## Determination of the biaxial strain in the (001) plane at which Ag5Cl4F (I4/mmm) reaches a specified density

At which biaxial strain in the (001) plane does the density of Ag5Cl4F (I4/mmm) come to 5.153 g/cm³, to within 0.010 g/cm³? Calculations with GFN1-xTB in tblite 0.8.0 are used to answer this. Calculations are available only at the following settings: -1.2, 0, +1.2 and +2.4 %.

Starting at 0 %, the value obtained is 5.298 g/cm³.
So far the result is too high. It is known that stretching a crystal usually lowers its density. The search therefore moves to +1.2 %, which yields 5.225 g/cm³.
From the last two runs, a linear estimate puts the target at about +2.4 %. Of the settings available, +2.4 % lies closest, and there the result is 5.153 g/cm³.
The result is within the tolerance, so no further run is needed. In total, three runs were made.

A complete list of the runs, arranged in the order in which they were made, is given in the table below.

```
strain (%)  density (g/cm³)
0                     5.298
1.2                   5.225
2.4                   5.153
```